At which strain along [110] under uniaxial stress does the minimum direct gap of SiO2 (rutile) reach 7.683 eV, within 0.020 eV? Calculations with G0W0@PBEsol in VASP answer this. All structures come from an earlier relaxation with PBE. Runs are possible only at -1.2, 0, +1.2 and +2.4 %.

We start at 0 %. The result is 7.787 eV.

This lies above the target. A second run at +1.2 % should show which way to go. It yields 7.678 eV.

This falls within the tolerance of the target value, 7.683 eV. The search ends after two runs.

Between the runs, the interpolated setting for exactly 7.683 eV is about +1.14 %.